The question here is at which strain along [11-20] under uniaxial stress the transverse strain of Ga2TeSe (P-6m2) comes to 0.226 %, to within 0.040 %. Calculations with PBE+D3(BJ) in GPAW are used to find it. Keep in mind that runs are possible at -2, -1, +1 and +2 % and at no other settings.

At +2 %, the first calculation yields −0.459 %. We know that a crystal that is stretched in one direction usually shrinks across it. With the current value too low, this points to +1 % as the next setting, and the run there gives −0.232 %. A straight line through the last two runs reaches the target at about −1.0 %. The nearest setting available is −1 %, which gives 0.223 %. That lies close enough to the target of 0.226 %, and the search is complete after three runs.